# Screening crystals of two elements for a target maximum zone-centre phonon frequency without LO shift

The target is a maximum zone-centre phonon frequency without LO shift of 610.1 cm⁻¹, within 40.0 cm⁻¹, among 12 crystals of two elements. We evaluate the candidates singly with PET-OMAD-S in UPET 0.3.1. We start from the mean atomic mass, which the table gives for each candidate.

```
candidate    structure  mean atomic mass (u)
SnC7             P-43m                    25
ZnNi            P4/mmm                    62
SrSi2         I4_1/amd                    48
Mn2B            I4/mcm                    40
RbAu         CsCl type                   141
CaN2            I4/mmm                    23
NbMo              Imm2                    94
InAs       zinc blende                    95
GaRh             P2_13                    86
TaN            WC type                    97
Ni3Sb         P6_3/mmc                    74
Al3Ag           P4/mmm                    47
```

Earlier results for crystals of two elements show that those with a higher mean atomic mass mostly have a lower maximum zone-centre phonon frequency without LO shift. This guides the choice of candidates. The first candidate is RbAu, and its maximum zone-centre phonon frequency without LO shift comes out as 73.4 cm⁻¹. The result falls short of the target. We therefore pick TaN, whose mean atomic mass is lower at 97 u, and obtain 533.7 cm⁻¹. Since the value lies below the target, we choose a lower mean atomic mass and calculate NbMo (94 u), which gives 255.3 cm⁻¹. NbMo breaks the rule of thumb, since its result moves away from the target. Other factors besides the mean atomic mass matter, so the search continues. Since the value lies below the target, we choose a lower mean atomic mass and calculate ZnNi (62 u), which gives 264.0 cm⁻¹. The value falls short, so we move to Mn2B, with a lower mean atomic mass of 40 u. It returns 620.2 cm⁻¹. This crystal is the one the search looks for, so it ends here.